### Finding the strain along [001] under uniaxial stress that gives SiGeSn (Pmm2) a chosen uniaxial stress

At which strain along [001] under uniaxial stress does the uniaxial stress of SiGeSn (Pmm2) reach 0.65 GPa, within 0.09 GPa? This is answered by calculations with PET-OMAD-S in UPET 0.3.1. Calculations are available only at the following settings: -1.5, -0.75, +0.75 and +1.5 %.

The first run, at −0.75 %, gives −0.44 GPa. So far the result is too low. It is known that more stretching needs more tensile stress. The search therefore continues with +0.75 %, and the calculation returns 0.37 GPa. A linear estimate from the last two points puts the target near +1.27 %, so the run is made at +1.5 %, the closest setting available, and gives 0.80 GPa. Settings +0.75 % and +1.5 % are adjacent, and their results enclose the target of 0.65 GPa. Both miss it by more than the tolerance. The best available choice is +1.5 %, which gives 0.80 GPa. A straight line between the two points crosses the target near +1.24 %.